# Searching over strain along [110] under uniaxial stress for a target transverse strain in Cs3Sb (Fm-3m)

Our question: at what strain along [110] under uniaxial stress does the transverse strain of Cs3Sb (Fm-3m) reach 0.828 %, within 0.080 %? We answer it with PBEsol calculations in VASP. We can only run the calculation at a fixed set of settings. These are -2.4, -1.2, +1.2 and +2.4 %.

Run one, at +1.2 %, gives −0.377 %. So far the value is too low. Since a crystal that is stretched in one direction usually shrinks across it, the search moves to −2.4 %. That run gives 0.857 %. This is close enough to the target of 0.828 %. We stop here. If we interpolate between runs, the exact value of 0.828 % falls at about −2.32 %.